# Screening crystals that contain rhenium by Young's modulus

Of 8 crystals that contain rhenium, we looked for one with a Young's modulus of 69.77 GPa to within 10.00 GPa, calculating the Young's modulus with LDA in SIESTA for one candidate at a time. From earlier calculations, the candidates had the following values of mean nearest-neighbour distance:

\begin{tabular}{lrr}
\hline
candidate & structure & mean nearest-neighbour distance (Å) \\
\hline
ReTeS & R3m & 2.495 \\
ReW2O9 & Cmmm & 1.868 \\
ReMoO6 & P4/mmm & 1.863 \\
ReTeS & P6\_3mc & 2.492 \\
ReSeS & R3m & 2.431 \\
ReSeS & P-3m1 & 2.423 \\
Nb3ReS8 & R3m & 2.405 \\
Re2SeS3 & P3m1 & 2.407 \\
\hline
\end{tabular}

Earlier results for crystals that contain rhenium showed that those with a larger mean nearest-neighbour distance mostly had a lower Young's modulus, and this guided the choice.

For the first candidate, Nb3ReS8, the Young's modulus came out as 108.07 GPa. Since the result was too high, we chose ReTeS (P6_3mc), with a larger mean nearest-neighbour distance of 2.492 Å. It gave 95.74 GPa. To bring the value down, we picked ReTeS (R3m), with a larger mean nearest-neighbour distance of 2.495 Å, and obtained 66.73 GPa. With this result the crystal was identified, and the search was complete.